### Screening crystals of space group P1 by transverse speed of sound

There are 12 candidates, all crystals of space group P1. The goal is a transverse speed of sound of 2.82 km/s, with a tolerance of 0.10 km/s. Calculations use SevenNet-l3i5+D3(BJ) in SevenNet, one crystal at a time. Each candidate has a mean nearest-neighbour distance from earlier calculations. These are listed below.

```
candidate       mean nearest-neighbour distance (Å)
ZrHf2Si3O12                                    1.72
Mg4SiGe3N8                                     1.88
Hf3TiSe8                                       2.60
BaSr3Sn4O8                                     2.22
Si11GeN16                                      1.73
Al5GaIn2Sb4As4                                 2.53
Ta6NbSbN8O8                                    1.95
Al3InP2O10                                     1.67
Al5Ga2InSb4As4                                 2.53
ZrNb2Si3O12                                    1.70
Mg3ZnSi2Sn2O12                                 1.84
Mg3Ti2ZnSi2O12                                 1.78
```

Earlier results cover crystals of space group P1. In these, the transverse speed of sound is mostly lower where the mean nearest-neighbour distance is larger. The search uses this as a guide.

The search starts with Si11GeN16. The result is 6.06 km/s.

Too high. Al5GaIn2Sb4As4, with a larger mean nearest-neighbour distance of 2.53 Å, comes next. It yields 1.73 km/s.

Linear estimate for the mean nearest-neighbour distance: about 2.33 Å. Nearest remaining candidate: BaSr3Sn4O8, at 2.22 Å. Result: 2.02 km/s.

The result is too low. Next is Mg4SiGe3N8, with a smaller mean nearest-neighbour distance (1.88 Å). It gives 4.57 km/s.

The result exceeds the target. So the search moves to a larger mean nearest-neighbour distance, picking Ta6NbSbN8O8 (1.95 Å). The result is 2.82 km/s.

This is the crystal that was looked for. The search took five runs.